The mean nearest-neighbour distance of 13 crystals of space group I-4m2 is to be calculated with PET-OMat-S in UPET, one candidate at a time, until one meets 2.724 Å within 0.040 Å. The mean atomic mass is already known for every candidate and is listed in the table below.

```json
[
  {"candidate": "CaMgHN", "mean atomic mass (u)": 20},
  {"candidate": "Zn5SeS4", "mean atomic mass (u)": 53},
  {"candidate": "LaMg2TaN4", "mean atomic mass (u)": 53},
  {"candidate": "AlSb", "mean atomic mass (u)": 74},
  {"candidate": "Si4GeC5", "mean atomic mass (u)": 25},
  {"candidate": "ZrMnCrOs", "mean atomic mass (u)": 97},
  {"candidate": "CoNi2Ru3Si3", "mean atomic mass (u)": 63},
  {"candidate": "NbVBi2O8", "mean atomic mass (u)": 57},
  {"candidate": "Hg5Se3S2", "mean atomic mass (u)": 130},
  {"candidate": "NbAlSi2O8", "mean atomic mass (u)": 25},
  {"candidate": "GaB2PN2", "mean atomic mass (u)": 25},
  {"candidate": "ErTaO4", "mean atomic mass (u)": 69},
  {"candidate": "LuFeNiB2C", "mean atomic mass (u)": 54}
]
```

For crystals of space group I-4m2, earlier results indicate that the mean nearest-neighbour distance is mostly larger where the mean atomic mass is higher, and the search made use of this.

The first candidate is GaB2PN2, whose mean nearest-neighbour distance comes out as 1.785 Å. Since the result lies below the target, we turn to a crystal with a higher mean atomic mass, namely AlSb (74 u), which yields 2.885 Å. The straight line through the last two points reaches the target at a mean atomic mass near 67 u, and ErTaO4, whose mean atomic mass of 69 u is closest among those left, yields 2.025 Å. After three runs, no untried candidate remains with a mean atomic mass between 69 u and 74 u, which is the interval where the results and the guiding rule place the wanted crystal. Of the crystals computed, AlSb came closest, with 2.885 Å.